## Adjusting the lattice parameter a of Pt4SiGe3 (Pm) by varying the share of Pt replaced by Ag

Here the aim is to adjust the share of Pt replaced by Ag until the lattice parameter a of Pt4SiGe3 (Pm) comes within 0.0070 Å of 5.8560 Å. Each run is a calculation with PET-OMat-S in UPET. The calculations can be carried out only at the following settings: 0, 6.25, 12.5 and 25 %.

The first run, at 25 %, gives 5.9712 Å.

Since the first run sat at the edge of the available settings and its value was too high, the remaining settings all lie on one side. Of these, 6.25 % is tried next and gives 5.8691 Å.

We are still short of the target, although the direction is right. We therefore proceed to 0 % and find 5.8356 Å.

The results for 0 % and 6.25 % bracket the target of 5.8560 Å, and there is no setting between them. Neither result lies within the tolerance. The best we can report is 6.25 %, which gives 5.8691 Å, together with a linear estimate of about 3.8 % for the setting that would meet the target.